Among 10 crystals of four elements, the aim is to find one with a longitudinal speed of sound of 3.357 km/s, within 0.100 km/s, by calculating the longitudinal speed of sound with PBEsol in GPAW for one candidate after another. The table below summarises the volume per atom of the candidates, known from earlier calculations.

<table>
<tr><th>candidate</th><th>structure</th><th>volume per atom (Å³)</th></tr>
<tr><td>ZnInAgTe3</td><td>Cm</td><td>31.04</td></tr>
<tr><td>Sr2WMoO8</td><td>I-4</td><td>14.39</td></tr>
<tr><td>LuYAgOs</td><td>F-43m</td><td>19.93</td></tr>
<tr><td>ZnHgTeSe</td><td>P3m1</td><td>28.28</td></tr>
<tr><td>BeCd2Te2S</td><td>I-4m2</td><td>26.57</td></tr>
<tr><td>TiNb2AlC2</td><td>P6_3/mmc</td><td>12.82</td></tr>
<tr><td>CsNaGeBr6</td><td>F-43m</td><td>35.33</td></tr>
<tr><td>LiMg2AlSe4</td><td>I-42m</td><td>24.67</td></tr>
<tr><td>LaYNb2O8</td><td>C2</td><td>12.77</td></tr>
<tr><td>Cs2HgSnTe4</td><td>I-42m</td><td>37.95</td></tr>
</table>

For crystals of four elements, earlier results indicate that the longitudinal speed of sound is mostly lower where the volume per atom is larger. The search uses this as a guide. Calculated first, LuYAgOs gives 3.896 km/s. With the result above the target, LiMg2AlSe4 is chosen for its larger volume per atom of 24.67 Å³. It gives 4.372 km/s. The result for LiMg2AlSe4 went the wrong way, which shows that the volume per atom is not the only thing that counts. The search continues from here. Next, because the value is too high, comes ZnHgTeSe, whose volume per atom of 28.28 Å³ is larger. Its result is 3.292 km/s. The crystal thus meets the target within the tolerance, and the search ended.